Here the search is over 16 crystals that contain phosphorus for a minimum optical phonon frequency of 73.1 cm⁻¹, allowing 4.0 cm⁻¹. The calculations are done one at a time with MACE-MPA-0 in MACE.

From earlier calculations, the bulk modulus of each candidate is already known:

| candidate | bulk modulus (GPa) |
|---|---|
| AlB3P2N2 (P3m1) | 175.4 |
| PbSbPO6 (P312) | 106.7 |
| GaNi7P2 (I4/mmm) | 183.0 |
| Be2SiSnP4 (I-4) | 77.3 |
| ScBP2 (Cm) | 75.5 |
| La2P (I4/mmm) | 63.6 |
| Ga5InAs4P2 (R3) | 65.7 |
| Al5InPN5 (P3m1) | 148.9 |
| CaZrP2 (R-3m) | 76.9 |
| Ga2In2SbP3 (Amm2) | 62.1 |
| MgSiAsP (I2_12_12_1) | 75.9 |
| NbGaP (P-62m) | 152.6 |
| In3As2P (P3m1) | 57.8 |
| Al3In3AsP5 (Pmm2) | 81.7 |
| GaInP2 (P-4m2) | 74.5 |
| Y2PCl3 (P4/mmm) | 53.9 |

Earlier results show that, for crystals that contain phosphorus, those with a higher bulk modulus mostly have a higher minimum optical phonon frequency. The choice of candidates follows this.

1. The first candidate is La2P, with a minimum optical phonon frequency of 25.7 cm⁻¹.
2. Too low, so the next choice is PbSbPO6, whose bulk modulus is higher at 106.7 GPa. The result is 72.7 cm⁻¹.

With this result the crystal counts as a match for 73.1 cm⁻¹, and no further candidates need to be checked.